The mean nearest-neighbour distance of HfSiO4 (I4_1/amd) and the biaxial strain in the (001) plane needed to hit the target

My goal was a mean nearest-neighbour distance of 1.7204 Å for HfSiO4 (I4_1/amd), within 0.0010 Å, by adjusting the biaxial strain in the (001) plane. I did the calculations in VASP 6.6.1 at the LDA level. I can't choose the setting freely. The runs can be done at 0, +1, +2 and +3 % and at no other values.

I started at 0 % and got 1.7006 Å. The last result was too low, and since stretching a crystal usually moves its atoms apart, +2 % was the sensible next setting. That run gave 1.7142 Å. The last two runs, joined by a straight line, point to about +2.9 %. I went with +3 %, the closest I could do, which gave 1.7210 Å. That falls within the tolerance, so I did not need further runs. It took three runs in all.

I have put all of these runs in a table below, in the order they were done.

```
strain (%)	mean nearest-neighbour distance (Å)
0	1.7006
2	1.7142
3	1.7210
```